Our goal here is a lattice parameter a of 3.305 Å for GaInO3 (P6_3/mmc), within 0.003 Å. We vary the pressure and calculate each setting with PBEsol in VASP. The settings we can actually compute are 0, 3, 6 and 9 GPa, and that is the full list.

We begin with 0 GPa, which gives 3.329 Å. Right now we are too high. Here the physics helps: pressure usually shortens the lattice parameters. That points us to 3 GPa, which gives 3.312 Å. That step goes the right way but not far enough, so we push on to 9 GPa, which gives 3.282 Å. The results at 3 GPa and 9 GPa lie on either side of the target, so we pick 6 GPa in between and get 3.297 Å. The results for the neighbouring settings 3 GPa and 6 GPa straddle 3.305 Å, but neither comes within the tolerance. 3 GPa is the closer of the two and gives 3.312 Å. Joining the two results with a straight line, we reach 3.305 Å at about 4.4 GPa.